### The volume per atom of crystals that contain arsenic and the search for a wanted value

The aim of this search is to find which of 9 crystals that contain arsenic has a volume per atom of 21.7 Å³, within 0.2 Å³. The volume per atom is calculated with PET-OMAD-S in UPET for one candidate at a time.

Each candidate's mean atomic mass is known from the outset and is listed below.

```
candidate	structure	mean atomic mass (u)
Mg6BiAs3	Cm	58.0
Al2SbAs	R3m	62.7
Ga2In2AsP3	Fmm2	67.1
CsRbCd8As6	P2/m	97.9
Al3AsP2	Pmn2_1	36.3
Al3InAs4	Amm2	61.9
Cu12As4S13	I-43m	51.0
Ca6AsP2I3	C2/m	63.2
GaInAs2	Cm	83.6
```

For crystals that contain arsenic, it is known from earlier results that the mean atomic mass and the volume per atom mostly rise together: those with a higher mean atomic mass tend to have a larger volume per atom. This served as a guide in choosing.

The first calculation is made for Al3InAs4 and gives 24.1 Å³. With the result too high, Cu12As4S13 is chosen next for its lower mean atomic mass of 51.0 u. It gives 17.5 Å³. The last two results define a straight line that reaches the target at a mean atomic mass of about 57.9 u. Of the candidates not yet calculated, Mg6BiAs3 (58.0 u) is closest, and its result is 22.8 Å³. At this point the search comes to an end without a match. Taken together, the results so far and the rule that guided the search place the wanted crystal at a mean atomic mass between 51.0 u and 58.0 u, yet none of the candidates not yet tried falls in that interval. The closest result was that of Mg6BiAs3, at 22.8 Å³.